At which pressure does SiGe (P3m1) have a lattice parameter a of 3.8925 Å, within 0.0030 Å? This is determined with PBEsol calculations in GPAW. Permitted settings for the runs are 0, 1, 2 and 4 GPa. Intermediate values are not available.

A first calculation at 4 GPa yields 3.8653 Å. The value is too low. Since pressure usually shortens the lattice parameters, the next run uses 1 GPa, which gives 3.9073 Å. A straight-line estimate gives about 2.1 GPa. The nearest setting, 2 GPa, yields 3.8926 Å. The target is met within the tolerance, which ends the search.

The table below lists all runs described above, in the order in which they were made.

| pressure (GPa) | a (Å) |
|---|---|
| 4 | 3.8653 |
| 1 | 3.9073 |
| 2 | 3.8926 |